For Cd2AsCl (P3m1), the biaxial strain in the (0001) plane giving a density of 4.436 g/cm³ within 0.010 g/cm³ is located with PBE calculations in VASP. Only -2.4, -1.2, 0, +1.2 and +2.4 % are supported as settings for new runs.

A first run is made at 0 %, giving 4.496 g/cm³.

It is known that stretching a crystal usually lowers its density. With the current value too high, +1.2 % was therefore chosen next, and 4.441 g/cm³ was obtained.

With this, 4.436 g/cm³ is matched within the tolerance after two runs, and the search is closed.